The aim was to find the share of N replaced by As at which the density of InN (zinc blende) reached 6.537 g/cm³, within 0.070 g/cm³. This was determined by calculations with PET-OMAD-S in UPET. Calculations could be carried out only at 0, 25, 50, 75 and 100 %.

The search began at 50 %, where the calculation gave 6.232 g/cm³. The result was too low, and by itself it could not show the direction to take. A run at 100 % followed and gave 5.572 g/cm³.

A straight line through the last two runs reached the target at about 27 %. The nearest available setting, 25 %, gave 6.554 g/cm³. This was within the tolerance, and the search ended.